**Finding the thickness of a film with (010) faces that gives Ga2InN3 (Imm2) a chosen electron affinity**

The target is an electron affinity of 5.056 eV for Ga2InN3 (Imm2), with a tolerance of 0.020 eV. Runs with PBE in VASP are made at different values of the thickness of a film with (010) faces until it is met. Runs can be carried out at 5, 10, 15 and 20 Å, and at no other setting.

The initial run is made at 10 Å and gives 4.964 eV. The target lies above this value. A second run at 20 Å is needed to see which way the value moves. It returns 5.095 eV. The target lies between the results at 10 Å and 20 Å. The next run is therefore at 15 Å, between the two. It gives 5.044 eV. The target of 5.056 eV is thus met within the tolerance. The search ends after three runs.